Goal: a density of 2.5 g/cm³, within 0.6 g/cm³, among 13 crystals of the CdI2 type. The density comes from PBE calculations in CP2K, one candidate at a time.

The following table gives the known mean atomic mass for every candidate.

```
candidate  mean atomic mass (u)
CoSi2                        38
V2C                          38
Ta2W                        182
Ti2O                         37
SrSi2                        48
CaSi2                        32
CoGe2                        68
RhIr2                       162
RhTe2                       119
BaSi2                        64
Al2Ru                        52
PdTe2                       121
Ta2C                        125
```

For crystals of the CdI2 type, earlier results suggest that a higher mean atomic mass mostly goes with a higher density, and the choice of candidates follows this.

First candidate: CoGe2, with a density of 7.4 g/cm³.

The result is above the target. I turn to a crystal with a lower mean atomic mass, CaSi2 (32 u), which gives 2.5 g/cm³.

The search is complete after two runs, since this crystal is the one that was looked for.